**Finding the biaxial strain in the (001) plane that gives WMoO6 (P2_1/m) a chosen band gap**

I want to find the biaxial strain in the (001) plane at which WMoO6 (P2_1/m) has a band gap of 0.937 eV, within 0.040 eV. For this I use rVV10 in VASP. My calculations are limited to the following settings: -2, -1, 0, +1 and +2 %.

To start, I take 0 % and get 1.346 eV. The result lies above the target, and a second run is needed to find the direction. At -2 % it comes out at 0.933 eV. The result lies within the tolerance of the target, so I am done after two runs. Interpolating between the runs, I would expect exactly 0.937 eV at about -1.98 %.